On the biaxial strain in the (001) plane required for a given volume per atom of HfTiPb2O6 (P4mm)

For HfTiPb2O6 (P4mm), the biaxial strain in the (001) plane is sought at which the volume per atom comes to 13.4 Å³, within 0.1 Å³. Each run is a calculation with LDA in VASP. The set of settings at which calculations were possible is limited to -1.5, 0, +1.5 and +3 %.

Calculated at 0 %, the value is 12.9 Å³.
The search has so far produced a value that is too low. As stretching a crystal usually gives it more volume, the next run is made at +1.5 %, which returns 13.1 Å³.
A linear estimate from the last two runs places the target near +3.8 %. The closest setting that can be used is +3 %, and there the value is 13.4 Å³.
The target is thus reached within the tolerance, and the search ends here.